# Locating the biaxial strain in the (0001) plane that yields a desired effective electron mass for W2Mo2Se5S3 (P3m1)

Using GPAW with PBE+D3(BJ), we search for the biaxial strain in the (0001) plane that brings the effective electron mass of W2Mo2Se5S3 (P3m1) to 0.519 mₑ within 0.010 mₑ. Calculations are available only at -1.5, -0.75, 0 and +1.5 %.

A first calculation at 0 % returns 0.549 mₑ. With the result above the target and only one point available, a run at +1.5 % tests the direction. It returns 0.721 mₑ.

Since the value moved away from the target, the search turns to -0.75 %, which returns 0.520 mₑ. This lies within the tolerance, and the search ends after three runs.